At which share of Ti replaced by Zr does the density of TiSe2 (CdI2 type) reach 5.284 g/cm³, within 0.009 g/cm³? We answer this with calculations using r2SCAN+D3(BJ) in VASP. Runs are available at 0, 25, 50, 75 and 100 % and at no other settings.

To begin, we try 100 %. The result is 5.405 g/cm³.

The value from the first run, made at the end of the range, is too high. The remaining settings all lie on one side, so 50 % comes next. It yields 5.319 g/cm³.

From a linear estimate through the last two runs we get about 30 %, so we run at the nearest available setting, 25 %. It gives 5.279 g/cm³.

That result is close enough to 5.284 g/cm³, and we can stop.